The question addressed here is what share of Al replaced by B gives AlN (wurtzite) a volume per atom of 8.3 Å³, to within 0.2 Å³. Each step is a calculation with PET-OMat-S, carried out in UPET. The available settings are limited to 0, 25, 50, 75 and 100 %.

A first calculation at 75 % returns 7.1 Å³. Being too low, the first result leaves the direction open. A second run at 25 % returns 9.4 Å³. Drawing a straight line through the last two results puts the target near 49 %. At 50 %, the nearest setting available, the value is 8.2 Å³. The result falls within the tolerance, which completes the search.